Using VASP 6.6.1 with PBEsol, candidates among 13 crystals of space group Pmm2 are calculated one by one until one has a mean nearest-neighbour distance of 2.65 Å, within 0.03 Å.

Known mean atomic masses of the candidates:

```
candidate	mean atomic mass (u)
Zn3CdTe3Se	96.29
LiHf2GaO6	52.96
LiHf2AlO6	48.69
Co3Ni2Pd3	76.68
Ca2ZrSnO6	38.61
ScAuTeS	100.40
TaMoSnC	101.91
Al2SnPbO6	47.59
AlGa5Sb5As	88.28
NiPtMo2	111.42
VSn2SbO6	50.61
Fe2CoPt	91.43
TaNb3AsP3	78.44
```

Guide for the choice: in earlier results for crystals of space group Pmm2, mean atomic mass and mean nearest-neighbour distance mostly rise together.

First candidate: Ca2ZrSnO6, with a mean nearest-neighbour distance of 2.09 Å. The result lies below the target. The next candidate therefore has a higher mean atomic mass: AlGa5Sb5As, at 88.28 u, which gives 2.61 Å. The last two results, joined by a straight line, point to a mean atomic mass of about 92.10 u. Taking Fe2CoPt, at 91.43 u, gives 2.55 Å. Contrary to the guide, Fe2CoPt gives a result further from the target. The search goes on with the mean atomic mass as a rough pointer only. To bring the value up, ScAuTeS is chosen (mean atomic mass 100.40 u, higher). Result: 2.54 Å. For ScAuTeS the value went the wrong way. The mean atomic mass alone does not decide the outcome. To bring the value up, NiPtMo2 is chosen (mean atomic mass 111.42 u, higher). Result: 2.66 Å. The value for NiPtMo2, 2.66 Å, meets the target.